### Tuning the band gap of SiO2 (Ima2) by biaxial strain in the (001) plane

The question was at which biaxial strain in the (001) plane the band gap of SiO2 (Ima2) reaches 5.707 eV, within 0.002 eV. We answered it with PBEsol calculations in VASP. Only the settings -1, 0, +1 and +2 % were available for the runs.

The first run, at 0 %, gave 5.700 eV. Because the value was too low and one run gave no direction, we made a second run at -1 %. It came out at 5.706 eV. The value was within the tolerance, so we stopped after two runs.